A target mean nearest-neighbour distance among crystals of space group P3m1

We search 13 crystals of space group P3m1 for a mean nearest-neighbour distance of 2.51 Å. The tolerance is 0.03 Å. Candidates are calculated one at a time with SevenNet-l3i5 in SevenNet. The candidates and their known mean atomic mass:

```
candidate,mean atomic mass (u)
CoNiPt,104
Si5GeSn2,56
Ge3Sn,84
Al2GaInAs2P2,56
ZrHfTaN3,82
TaVMoC3,61
GaB2SbP2,46
ScGaBN3,28
La5AlO9,58
Co2RhRu,80
SiSn5,104
LaTiO3,47
HfSi7C8,29
```

The trend holds within crystals of space group P3m1. Earlier results link a higher mean atomic mass to a larger mean nearest-neighbour distance in most cases. So the mean atomic mass guides the choice.

The first candidate is La5AlO9. Its mean nearest-neighbour distance comes out as 2.32 Å. Below the target, so we move to a higher mean atomic mass. Co2RhRu (80 u) yields 2.51 Å. The target was 2.51 Å. This crystal meets it, so the search stops here.